Films that contain zinc with a desired work function

The target is a work function of 3.654 eV within 0.100 eV. Candidates are 13 films that contain zinc, calculated successively with PBE in the unnamed plane-wave code.

Previously calculated mean nearest-neighbour distances of the candidates are given below.

| candidate | crystal structure | film | mean nearest-neighbour distance (Å) |
|---|---|---|---|
| ZnCd3O4(010) | C2/m | 8.2 Å | 2.1513 |
| Zn2Cu5(11-20) | R-3m | 5.3 Å | 2.4931 |
| MgZnPd2(101) | – | 9 Å, Mg at the surface | 2.6292 |
| Mg3Zn4Cu2O9(010) | – | 15 Å, Cu at the surface | 1.9501 |
| TiZn2Ni2Au(110) | P4mm | 4.2 Å | 2.4827 |
| ZnCdO2(110) | P4/mmm | 4.6 Å | 2.1627 |
| ZnSiBi2(11-20) | R3m | 9.0 Å | 2.6829 |
| Na6ZnSn2(010) | C2/m | 8.2 Å | 2.9530 |
| ZnCuS2(11-20) | P3m1 | 7.5 Å | 2.2365 |
| Mg3ZnIn2(010) | P-62m | 19.9 Å | 3.0020 |
| LaZnNiSi(100) | Cmmm | 6.2 Å | 2.5585 |
| SrZn2CdO4(110) | – | 9 Å, Sr at the surface | 2.1751 |
| Li2MgZnAg4(10-10) | R-3m | 5.3 Å | 2.7144 |

Earlier results for films that contain zinc show that a larger mean nearest-neighbour distance mostly goes with a smaller work function, which guides the choice.

ZnCuS2(11-20) is tried first, with a work function of 5.803 eV. The value is too high. Mg3ZnIn2(010), with a larger mean nearest-neighbour distance (3.0020 Å), gives 3.650 eV. The search stops here: this is the crystal sought.